This search targets a mean nearest-neighbour distance of 2.637 Å (within 0.001 Å) for Hf2TeSe2S (single layer), varying the share of Hf replaced by Zr. All runs use PET-OMAD-S in UPET 0.3.1. Runs can be performed at 0, 25, 50, 75 and 100 %, but not at any intermediate setting.

Our first run is at 25 % and gives 2.622 Å.

Too low so far. To see which way to move, we add a run at 75 %, giving 2.628 Å.

The trend is right but the step was too short, so we run at 100 % and get 2.637 Å.

This lies within the tolerance, which completes the search.